Out of 10 crystals of space group C2, we want the one with a shear modulus of 81.4 GPa, within 5.0 GPa. Calculations use PET-OMat-S in UPET and treat one candidate at a time. Earlier calculations give the volume per atom of each candidate, as listed in the table below.

```
candidate	volume per atom (Å³)
Cd2CuAg3I8	38.78
Si3Pb2C5	13.21
Ta2Nb3N5	11.05
ZnHg2Te3	31.77
Ga3InHg2Se8	28.21
Al3GaFe2	12.96
Sc4AlInN6	11.30
HfAg2WO6	16.88
Fe3Ni3C2	9.88
Li2AlInW4O16	11.39
```

Among crystals of space group C2, a larger volume per atom has so far mostly gone with a lower shear modulus. This guides the choice of the next candidate.

Starting with Al3GaFe2, we find a shear modulus of 60.1 GPa. As the value falls short of the target, the next candidate is chosen with a smaller volume per atom. This is Fe3Ni3C2 (9.88 Å³), which yields 80.8 GPa. We have found the crystal we were looking for, after two runs.